# Finding the thickness of a film with (11-20) faces at which Cd2SeS (P3m1) reaches a target band gap

In this protocol the thickness of a film with (11-20) faces is varied until the band gap of Cd2SeS (P3m1), calculated with LAK in VASP, matches 2.224 eV within 0.020 eV. As a preliminary step, the crystal structures had been relaxed with PBEsol, and these structures were then used unchanged. Runs are available at 4.2, 6.3, 8.4 and 10.5 Å and at no other setting.

We begin at 4.2 Å, where the calculation yields 2.694 eV. With the first run placed at the outermost setting and its result above the target, every remaining candidate lies on one side. The next step is 8.4 Å, and it gives 2.381 eV. The change moved the value toward the target without reaching it. The next run is therefore made further on, at 10.5 Å, and yields 2.215 eV. The result therefore agrees with the target of 2.224 eV within the tolerance, and no further runs are needed.

For reference, all runs are summarized below in the order in which they were made.

| thickness (Å) | band gap (eV) |
|---|---|
| 4.2 | 2.694 |
| 8.4 | 2.381 |
| 10.5 | 2.215 |